### Setting the strain along [001] under uniaxial stress to reach a target minimum direct gap in Sb2Te3 (Pnma)

The aim was a minimum direct gap of 0.427 eV for Sb2Te3 (Pnma), within 0.002 eV, by varying the strain along [001] under uniaxial stress. Calculations used optB88-vdW in CP2K. We took the structures from earlier relaxations with PBE+D3(BJ). Only -2.4, -1.2, 0, +1.2 and +2.4 % are available as settings for the runs.

At 0 %, the result is 0.423 eV.

This is too low. To find the direction, we made a second run at -1.2 %, which gives 0.380 eV.

The step was in the wrong direction. A run at +2.4 %, on the other side, gives 0.466 eV.

From a straight line through the last two results, the target lies at about +0.8 %. At +1.2 %, the closest setting, the value is 0.427 eV.

The result is close enough to 0.427 eV, so no further runs were needed.